## Tuning the volume per atom of TiS2 (CdI2 type) through the biaxial strain in the (0001) plane

The aim of this part of the work was to locate the biaxial strain in the (0001) plane for which the volume per atom of TiS2 (CdI2 type) equals 19.12 Å³ within a tolerance of 0.04 Å³. The calculations were carried out with rev-vdW-DF2 in VASP 6.6.1. Since runs are possible only at -1, 0, +1 and +2 %, the answer is restricted to these values.

At 0 %, the initial run gives 18.58 Å³. It is known that stretching a crystal usually gives it more volume. As the current result was too low, this pointed to +2 % as the next setting, and the run there gave 19.13 Å³. This value lies within the tolerance, so the search was complete after two runs.